A target band gap among crystals of space group R3m that contain sulfur

The question: which of 14 crystals of space group R3m that contain sulfur has a band gap of 0.593 eV, within 0.100 eV? The band gap is calculated with LAK in VASP, one candidate at a time. Before these calculations, all structures had been relaxed with PBEsol.

The candidates and their known mean atomic mass:

<table>
<tr><th>candidate</th><th>mean atomic mass (u)</th></tr>
<tr><td>SnPbTeS</td><td>121.39</td></tr>
<tr><td>Zn4CdS5</td><td>53.42</td></tr>
<tr><td>Mg2Zn3SeS4</td><td>45.20</td></tr>
<tr><td>Zn5CdS6</td><td>52.64</td></tr>
<tr><td>Mg4Cd3Se3S4</td><td>57.11</td></tr>
<tr><td>ZnS</td><td>48.72</td></tr>
<tr><td>CaMgSO</td><td>28.11</td></tr>
<tr><td>Cd4TeSeS2</td><td>90.04</td></tr>
<tr><td>MgCdSeS</td><td>61.94</td></tr>
<tr><td>Zn3Pb2SeS4</td><td>81.78</td></tr>
<tr><td>Mg2Cd2HgS5</td><td>63.43</td></tr>
<tr><td>Zn4Se3S</td><td>66.31</td></tr>
<tr><td>GeS</td><td>52.34</td></tr>
<tr><td>Cs2SI3Br3</td><td>102.03</td></tr>
</table>

For crystals of space group R3m that contain sulfur, mean atomic mass and band gap tend to move in opposite directions. A higher mean atomic mass mostly means a smaller band gap. This trend steers the search.

The search begins with CaMgSO, which gives 3.170 eV. Above the target, so we move to a higher mean atomic mass. Cd4TeSeS2 (90.04 u) yields 0.552 eV. This is the crystal we were looking for. Its result matches the target, 0.593 eV.